Among 11 crystals of four elements, the aim was to find one whose band gap is 2.26 eV, give or take 0.09 eV. Each candidate was calculated in turn with PBEsol, using SIESTA 5.4.2.

The candidates' mean nearest-neighbour distances, from calculations done earlier, are set out in this table:

```
candidate	mean nearest-neighbour distance (Å)
AlIn2As2N (P3m1)	2.2860
Li4InAg3S4 (P-43m)	2.5848
CaLi4CdSn2 (R-3m)	2.8239
LaAlAu2O4 (C2/m)	2.0100
ZrTi2NbSi4 (Pm)	2.5075
Cd2Hg3Se2S3 (R3m)	2.5839
ZrHfTi2O8 (C222)	1.9790
HfZn3AlGa2 (C2/m)	2.7406
In2CdSeS3 (P1)	2.5162
NaLaTi2O6 (P4/mmm)	2.0765
NaLaHf2O6 (P4/mmm)	2.1909
```

Past results for crystals of four elements show the mean nearest-neighbour distance and band gap moving in opposite directions for the most part, with a larger mean nearest-neighbour distance generally meaning a smaller band gap. That shaped the order of the search. The first candidate was In2CdSeS3, with a band gap of 1.24 eV. With the result too low, I turned to AlIn2As2N, which has a smaller mean nearest-neighbour distance (2.2860 Å), and obtained 0.00 eV. The result for AlIn2As2N moved away from the target, against the rule of thumb, so the mean nearest-neighbour distance is clearly not all that counts. Since the result is below the target, I picked ZrHfTi2O8, whose mean nearest-neighbour distance is smaller, at 1.9790 Å. It came out at 2.21 eV. This crystal fits the target, so no further candidates needed checking.